Among 10 crystals that contain tantalum, a crystal with a band gap of 1.758 eV is sought, with a tolerance of 0.080 eV. Each candidate is calculated in turn, using PBEsol in SIESTA. The structures were not relaxed at the level used here. They were relaxed beforehand with PBE+D3(BJ). The following table lists the mean atomic mass, which is known for every candidate.

| candidate | mean atomic mass (u) |
|---|---|
| TaInCl8 (P2) | 58 |
| TaSnTe4 (P3m1) | 135 |
| TaMoS4 (P-3m1) | 68 |
| Ta2PdSe4S2 (Cm) | 94 |
| Ta2PdSe2S4 (Cm) | 84 |
| TaWS4 (P2/m) | 82 |
| LuTaCl8 (P2) | 64 |
| ScTaCl8 (P2) | 51 |
| YTaCl8 (P2) | 55 |
| LaTaCl8 (P2) | 60 |

The choice of candidates rests on earlier results for crystals that contain tantalum. In these, the band gap is mostly smaller where the mean atomic mass is higher.

TaWS4 is calculated first. The result is 0.000 eV. Being below the target, this calls for a candidate with a lower mean atomic mass. ScTaCl8, at 51 u, gives 1.905 eV. A straight line through the last two results puts the target at a mean atomic mass of about 53 u. Of the crystals left, YTaCl8 comes nearest (55 u) and gives 1.855 eV. Since the result is too high, TaInCl8 is chosen next for its higher mean atomic mass of 58 u. It yields 2.474 eV. With TaInCl8, the search moved away from the target despite the rule of thumb. The mean atomic mass is only part of the picture. Since the result is too high, LuTaCl8 is chosen next for its higher mean atomic mass of 64 u. It yields 1.749 eV. The target was 1.758 eV, and this result lies within the tolerance. This crystal is therefore the one that was sought.